The task is to find the share of Nb replaced by W at which the distance to the site's neighbours of NbO (Pm-3m) reaches 2.067 Å, within 0.001 Å. We answer it with PBEsol calculations in the unnamed code. Here the available settings are 0, 4.17, 8.33 and 16.67 %, and results exist for no others.

The search opens with a run at 0 %, which gives 2.096 Å.

We started at one end of the available settings, and the value there is too high. Only the settings on the opposite side can help, so the next run uses 4.17 % and yields 2.067 Å. Since this lies within the tolerance of the target value, we stop here, having made two runs in total.